## Finding the thickness of a film with (110) faces at which ZnTe (zinc blende) reaches a target band gap

The thickness of a film with (110) faces is sought at which the band gap of ZnTe (zinc blende) reaches 1.87 eV, within 0.02 eV. This is answered by calculations with PBE in SIESTA. Calculations can be carried out at 6.6, 10.9, 15.3 and 19.7 Å, and at no other settings.

The first run is made at 19.7 Å. It gives 1.43 eV. Too low a value was returned by the first run. That run had been made at an extreme setting. For this reason the remaining candidates all lie on one side, and 10.9 Å is taken next. The result is 1.70 eV. The last step went the right way, but not far enough. So 6.6 Å is tried, further on. It gives 1.87 eV. This is within the tolerance, and the search ends.